Which of 11 crystals that contain sulfur reaches a density of 5.29 g/cm³, within 0.20 g/cm³? PBE calculations in the unnamed code test one candidate at a time.

Already known for all candidates is the mean atomic mass:

```
candidate         structure  mean atomic mass (u)
Zn4SO3                P-4m2                    43
CdS2                   C2/m                    59
BeCd3S2              I4/mmm                    68
SbS                    Cmcm                    77
SiBiS              P6_3/mmc                    90
C2S3                 P2_1/c                    24
Be3NiS4               P-43m                    27
ZrHfS3     cubic perovskite                    73
MgPtS3                 P4mm                    63
SnSe2S4                Ama2                    58
HgS                 WC type                   116
```

The choice is guided by earlier results for crystals that contain sulfur: a higher mean atomic mass has mostly come with a higher density.

The search starts with Zn4SO3, which gives 5.07 g/cm³.

Since the result falls short of the target, the next candidate is chosen with a higher mean atomic mass. This is SnSe2S4, with a mean atomic mass of 58 u, and its calculation yields 3.83 g/cm³.

SnSe2S4 breaks the rule of thumb and moves away from the target. Since mean atomic mass is not all that counts, the search goes on. To go up, the next choice is SbS, whose mean atomic mass of 77 u is higher. It gives 5.38 g/cm³.

That matches the target of 5.29 g/cm³, so this is the crystal sought, found after three runs.